At which biaxial strain in the (001) plane does the volume per atom of HfNiGe (half-Heusler) reach 15.9 Å³, to within 0.1 Å³? We answer this with PBEsol calculations in VASP 6.6.1. We can run the calculations at -3.6, -2.4, -1.2 and 0 %, and at no other settings.

Our first run is at 0 %. It yields 16.1 Å³. Because stretching a crystal usually gives it more volume, a value that is too high calls for -2.4 % next. This run gives 15.7 Å³. A straight line through the last two runs reaches the target at about -1.2 %. The nearest available setting is -1.2 %, which gives 15.9 Å³. That is close enough to the target of 15.9 Å³, and the search stops.